For ZnSe (zinc blende), find the pressure that gives a volume per atom of 21.6 Å³, within 0.1 Å³. Method PBEsol, program CP2K 2026.2. Only 0, 1, 2 and 4 GPa are available as settings.

Start at 1 GPa, giving 22.4 Å³.

Pressure lowers the volume per atom. With the value too high, this points to 4 GPa, which gives 21.6 Å³. The target of 21.6 Å³ is met within tolerance, so the search stops here.